# Pressure required for a given shortest interatomic distance of Bi2Te2Se (R-3m)

Target: a shortest interatomic distance of 3.053 Å for Bi2Te2Se (R-3m), within 0.004 Å. Variable: pressure. Method: r2SCAN+rVV10 in the unnamed code. The settings at which a run can be performed are -1, 0, 0.3, 0.7, 1.5, 5, 7.5 and 10 GPa, and no intermediate values are available.

A first calculation at 0 GPa gives 3.042 Å. With the result too low, the search turns to the side indicated by physics: pressure usually brings the atoms closer together. Accordingly, -1 GPa is run next and returns 3.053 Å. That lies within the tolerance, so no further run is needed. Total: two runs.